### How to find the pressure that gives RbPbI2Br (Pmmm) a wanted minimum direct gap

Using SCAN in VASP 6.6.1, we calculate the minimum direct gap of RbPbI2Br (Pmmm) at several settings of the pressure, looking for the one that gives 2.24 eV within 0.04 eV. The structures used here were relaxed beforehand with LDA, another method. Runs are available at 0, 2, 4 and 8 GPa and at no other settings.

Our starting point is 0 GPa, which gives 2.38 eV.

The value from the first run, made at the end of the range, is too high. The remaining settings all lie on one side, so 4 GPa comes next. It yields 2.00 eV.

From a linear estimate through the last two runs we get about 1.5 GPa, so we run at the nearest available setting, 2 GPa. It gives 2.27 eV.

That is within the tolerance, and no further runs are needed.

The table below lists every run described above, in the order in which it was made.

```
pressure (GPa),minimum direct gap (eV)
0,2.38
4,2.00
2,2.27
```